# Finding the right share of Ge replaced by Si for the lattice parameter a of Pt2Ge (P-62m)

The aim was a lattice parameter a of 6.46 Å for Pt2Ge (P-62m), within 0.02 Å, by adjusting the share of Ge replaced by Si. All runs were SevenNet-0 calculations in SevenNet. The calculations can only be run at 0, 33.3, 66.7 and 100 %.

At 0 %, the starting point, the result was 6.88 Å. The first run used a setting at one end of the range, and its result was too high. That leaves only the settings on one side, so I tried 33.3 % next, which gave 6.61 Å. Drawing a straight line through the last two results gives about 52 % for the target. The closest setting I could use was 66.7 %, and there the result was 6.52 Å. Going by a straight line through the two most recent runs, the target should lie near 89 %. I used the nearest available setting, 100 %, which gave 6.46 Å. That falls within the tolerance, so no further runs were needed.